This memo sets out a search for the share of O replaced by N giving RuWO5 (Amm2) a lattice parameter b of 3.8785 Å within 0.0040 Å, using PET-OMAD-S calculations in UPET 0.3.1. The settings that can be calculated are 0, 5, 10 and 20 %. Values in between cannot be run.

A first calculation at 0 % yields 3.8872 Å.

Because the first setting was at the edge of the range and its value was too high, the remaining settings all lie in one direction. 10 % follows and returns 3.8652 Å.

The last two runs, joined by a straight line, point to about 4.0 %. The run at 5 %, the nearest available, gives 3.8670 Å.

The bracketing settings 0 % and 5 % are neighbours, and neither brings the result within tolerance of the target, which is 3.8785 Å. Of the two, 0 % is closer, at 3.8872 Å. A linear fit between them meets the target at approximately 2.2 %.